A target refractive index among crystals of space group R-3

Which of 10 crystals of space group R-3 has a refractive index of 2.293, within 0.030? Candidates are calculated one at a time with PBEsol using VASP. Previously calculated values of the minimum direct gap are shown below. Each row is one candidate.

| candidate | minimum direct gap (eV) |
|---|---|
| La2AlInO6 | 4.29 |
| La2TiPbO6 | 2.09 |
| La2AlGaO6 | 4.35 |
| Li8GeO6 | 4.24 |
| CaMgSi2O6 | 5.26 |
| La2HfPbO6 | 2.59 |
| MgSiS3 | 1.82 |
| Ba2SrTeO6 | 3.59 |
| NaNbO3 | 4.13 |
| La2ZrPbO6 | 2.59 |

Candidates are chosen with one trend in mind. In earlier results for crystals of space group R-3, those with a larger minimum direct gap mostly show a lower refractive index.

For Li8GeO6, the first candidate, the refractive index is 1.815.

The value is too low. The next crystal, La2HfPbO6, has a smaller minimum direct gap of 2.59 eV. The result is 2.288.

The result is within the tolerance of the target. This crystal is the answer, found after two runs.